We searched among 12 crystals of two elements for one with a minimum direct gap of 1.5 eV, within 0.1 eV, calculating the minimum direct gap of one candidate at a time with MS2 in VASP 6.6.1. The structures used here had first been relaxed with a different method, PBEsol. The table below listed the candidates with their mean atomic mass, which was known before the search began.

```json
[
  {"candidate": "MoSi2", "structure": "P6_222", "mean atomic mass (u)": 50.71},
  {"candidate": "Sb2Se5", "structure": "Fdd2", "mean atomic mass (u)": 91.20},
  {"candidate": "Sc2O3", "structure": "C2/m", "mean atomic mass (u)": 27.58},
  {"candidate": "SnF2", "structure": "P4_12_12", "mean atomic mass (u)": 52.24},
  {"candidate": "Si2Ge", "structure": "C2/m", "mean atomic mass (u)": 42.93},
  {"candidate": "GeO2", "structure": "P3_121", "mean atomic mass (u)": 34.88},
  {"candidate": "RhAs2", "structure": "P2_1/c", "mean atomic mass (u)": 84.25},
  {"candidate": "WS3", "structure": "P4/ncc", "mean atomic mass (u)": 70.00},
  {"candidate": "SbO2", "structure": "C2/c", "mean atomic mass (u)": 51.25},
  {"candidate": "TiO2", "structure": "P3_221", "mean atomic mass (u)": 26.62},
  {"candidate": "RuS2", "structure": "Pa-3", "mean atomic mass (u)": 55.06},
  {"candidate": "SiGe", "structure": "zinc blende", "mean atomic mass (u)": 50.36}
]
```

The choice was guided by earlier results for crystals of two elements: among them, a higher mean atomic mass mostly came with a smaller minimum direct gap.

Starting with MoSi2, we found a minimum direct gap of 0.7 eV. Since the value was below the target, the search moved to a lower mean atomic mass with Si2Ge, at 42.93 u, which gave 1.5 eV. With the value inside the tolerance around the target of 1.5 eV, this crystal was the answer, found after two runs.